# Target volume per atom of Ti2C (R-3m): scan over biaxial strain in the (10-10) plane

This search looked for the biaxial strain in the (10-10) plane at which Ti2C (R-3m) had a volume per atom of 13.009 Å³, within 0.010 Å³. All runs used PBE in SIESTA. The available settings were -1.5, -1, -0.5 and 0 %, and no runs were made at other values.

We started at -1 %, which gave 13.109 Å³.

Because stretching a crystal usually gives it more volume, a value that was too high pointed towards -1.5 %. The run at -1.5 % gave 13.014 Å³. The value fell within the tolerance around the target of 13.009 Å³, which ended the search.